The task: find among 9 crystals that contain niobium one whose formation energy is −0.78 eV/atom, within 0.02 eV/atom. I worked through the candidates one at a time with rev-vdW-DF2 in VASP 6.6.1. Each candidate's mean atomic mass was available before the search:

```
candidate	mean atomic mass (u)
NbBiCl (P3m1)	112
TaNbSi4 (P4/mmm)	64
NbSnTe4 (P-6m2)	120
NbMoSeS3 (P3m1)	61
NbVSe2S2 (P-3m1)	61
NbTeS (P-6m2)	84
NbW3SeS7 (Cm)	79
NbReW2Se8 (Pmm2)	107
TiNbPb2O6 (Pmm2)	65
```

Earlier results for crystals that contain niobium show that those with a higher mean atomic mass mostly have a higher formation energy, and I used this to guide my choice.

The search opens with TiNbPb2O6, whose formation energy turns out to be −2.39 eV/atom. The value is too low, so the next candidate has a higher mean atomic mass: NbBiCl, at 112 u, giving −0.51 eV/atom. By a straight line through the last two points, the target should lie at a mean atomic mass near 105 u. I chose NbReW2Se8 (107 u) and got −0.61 eV/atom. Since the value is too high, I chose NbTeS, with a mean atomic mass of 84 u, which is lower. The result is −0.79 eV/atom. This is the crystal I was looking for, and the search ends after four runs.